It is to be determined at which biaxial strain in the (10-10) plane a mean nearest-neighbour distance of 1.9206 Å ± 0.0020 Å is obtained for TaCuN2 (R-3m). PET-OMAD-S calculations are run in UPET for this. No settings other than -1.6, -0.8, 0, +0.8 and +1.6 % are accessible for the runs.

First, 0 % is tried. This gives 1.8971 Å.

It is known that stretching a crystal usually moves its atoms apart. With the current value too low, the search was therefore moved to +0.8 %, which gave 1.9078 Å.

A straight line through the last two runs reaches the target at about +1.76 %. The nearest available setting, +1.6 %, gives 1.9192 Å.

This result is accepted, as it falls within the tolerance of the target. The search required three runs.